### Tuning AlGa3O6 (Cm) to a set density through the biaxial strain in the (010) plane

This entry searches for the biaxial strain in the (010) plane at which AlGa3O6 (Cm) has a density of 5.401 g/cm³, within 0.008 g/cm³. All runs use PBEsol in SIESTA 5.4.2. Runs are available only at -2.25, -1.5, -0.75 and 0 %.

Run 1 at 0 % gives 5.285 g/cm³.

Current value: too low. It is known that stretching a crystal usually lowers its density. That points to -0.75 %, which gives 5.341 g/cm³.

A straight line through the two latest runs meets the target at about -1.55 %. At -1.5 %, the nearest setting, the run gives 5.398 g/cm³.

That is close enough to 5.401 g/cm³. Search done after three runs.

The runs above are collected in the following table, oldest first.

```
strain (%)  density (g/cm³)
0                     5.285
-0.75                 5.341
-1.5                  5.398
```